This experiment determines, with PBEsol in VASP 6.6.1, the strain along [111] under uniaxial stress at which Na2WO4 (spinel) has a mean nearest-neighbour distance within 0.001 Å of 1.965 Å. The available settings are limited to -4.5, -3, -1.5 and 0 %, and each run uses one of these.

At −3 % the first result is 1.953 Å. The current result is too low. It is known that stretching a crystal usually moves its atoms apart, so the search moves to 0 %, where the value is 1.965 Å. The value is within the tolerance, which ends the search after two runs.